Using LDA in GPAW, we will calculate the minimum direct gap of 9 crystals that contain arsenic one by one until we find one at 0.89 eV, allowing a deviation of 0.10 eV. These calculations start from structures that had already been relaxed with PBE.

The mean atomic mass of each candidate is already known, as listed in the table below.

| candidate | structure | mean atomic mass (u) |
|---|---|---|
| Rb2As3 | Fmmm | 79 |
| GaAl3As4 | Pm | 56 |
| AlGa2As2P | Imm2 | 58 |
| Li3InMo2As2O14 | P-1 | 32 |
| AlAs | zinc blende | 51 |
| B4Sb2AsP | Pm | 49 |
| Ga10SbAsP8 | Pm | 57 |
| K2NaInAs2 | Ibam | 61 |
| Li3AlMo2As2O14 | P-1 | 28 |

Here a trend helps: among crystals that contain arsenic, a higher mean atomic mass mostly goes with a smaller minimum direct gap, according to earlier results. This guides which candidate to try next. The first candidate is Li3AlMo2As2O14, and its minimum direct gap comes out as 2.73 eV. Because the result is too high, we choose GaAl3As4, whose mean atomic mass of 56 u is higher. Its result is 0.89 eV. This crystal matches the target, which ends the search after two runs.